There are 10 films that contain vanadium. We need one with an ionisation energy of 7.637 eV within 0.100 eV. Each candidate is run separately with PBEsol in VASP.

From earlier calculations, the band gap of every candidate is known. It is listed below.

| candidate | crystal structure | film | band gap (eV) |
|---|---|---|---|
| CaV2O6(110) | C2/m | 10.3 Å | 2.56 |
| MgV2O6(010) | C2/m | 6.9 Å | 2.72 |
| V2Cd2O7(110) | C2/m | 5.4 Å | 2.57 |
| MgVO3(110) | Cmcm | 9.3 Å | 0.45 |
| LuVO4(110) | I4_1/amd | 9.9 Å | 2.67 |
| Sr2ScVO6(100) | I4/m | 8.3 Å | 1.63 |
| Ti3V2O10(001) | – | 7 Å, V at the surface | 0.23 |
| V2CuO6(100) | P-1 | 3.5 Å | 0.46 |
| VGaC2(11-20) | R3m | 6.5 Å | 0.47 |
| VGaS4(110) | Cmcm | 11.3 Å | 0.72 |

The choice follows a trend seen in earlier results. For films that contain vanadium, those with a larger band gap mostly have a higher ionisation energy.

1. We start with CaV2O6(110). Result: 7.390 eV.
2. Below target. Next candidate: MgV2O6(010), whose band gap is larger at 2.72 eV. Result: 7.590 eV.

That matches the target of 7.637 eV. This is the crystal sought.